For KNbO3 (R3m), which biaxial strain in the (11-20) plane gives a strain normal to the plane of -0.8 %? Within 0.1 % is close enough. Calculations with r2SCAN+D3(BJ) in the unnamed plane-wave code will tell. Calculations can be run at -2, -1, +1 and +2 %, and at no other setting.

A first calculation at -2 % gives 1.5 %. The result so far is too high. Physics gives a guide here: a crystal that is stretched in a plane usually gets thinner across it. Following it, we choose -1 % and obtain 0.7 %.

On a straight line through the last two results, the target lies at about +0.9 %. At +1 %, the nearest available setting, we get -0.6 %. We have not gone far enough. The next run is at +2 %, a step further on. It returns -1.2 %. The search ends without a match. Results for the neighbouring settings +1 % and +2 % bracket -0.8 %, but neither is close enough. We keep +1 %, which gives -0.6 %. A straight line between them meets the target near +1.3 %.